# Target formation energy among crystals that contain tin

Which of 12 crystals that contain tin has a formation energy of -0.465 eV/atom within 0.080 eV/atom is determined by MS-B86bl calculations in VASP 6.6.1, one candidate at a time. The volume per atom of each candidate is known from earlier calculations:

```
candidate     structure  volume per atom (Å³)
ZrNi4Sn           F-43m                 13.47
Zn2Sn      antifluorite                 21.57
PtSn4              Ccce                 23.73
Sn3Te2Se         I4/mmm                 30.44
SiSn6O8           F-43m                 18.78
TiSn3O8            Immm                 12.01
SiSnAs2           I-42d                 24.06
Ag8Sn            I4/mmm                 17.78
SiSn               P3m1                 27.56
Au8Sn            I4/mmm                 17.64
Ti3SnO8            Immm                 11.13
Ag4Au4Sn           Imm2                 17.68
```

Among crystals that contain tin, a larger volume per atom has mostly gone with a higher formation energy in earlier results. The search uses this as a guide.

The formation energy of Ag8Sn, the first candidate, comes out as -0.023 eV/atom. The value is above the target. A candidate with a smaller volume per atom, ZrNi4Sn at 13.47 Å³, gives -0.421 eV/atom. The result is within tolerance, and the search ends with this crystal after two runs.